Finding the biaxial strain in the (100) plane that gives TiTaV2C4 (P2/c) a chosen volume per atom

Problem: find the biaxial strain in the (100) plane for which the calculated volume per atom of TiTaV2C4 (P2/c) lies within 0.020 Å³ of 9.871 Å³. Method: r2SCAN, in the unnamed plane-wave code. Only the following settings are available for runs: -1.5, -0.75, 0, +0.75 and +1.5 %.

Starting at -1.5 %, we find 9.572 Å³. Because stretching a crystal usually gives it more volume, a result that is too low points toward 0 %. Running at 0 %, we obtain 9.780 Å³. If the value changes linearly, the target lies at about +0.66 %. So we take +0.75 %, the nearest setting, and find 9.884 Å³. This result is close enough to the target of 9.871 Å³, and we stop here after three runs.

The runs discussed so far are summarised below, in the sequence in which they were performed.

\begin{tabular}{lr}
\hline
strain (\%) & volume per atom (Å³) \\
\hline
-1.5 & 9.572 \\
0 & 9.780 \\
0.75 & 9.884 \\
\hline
\end{tabular}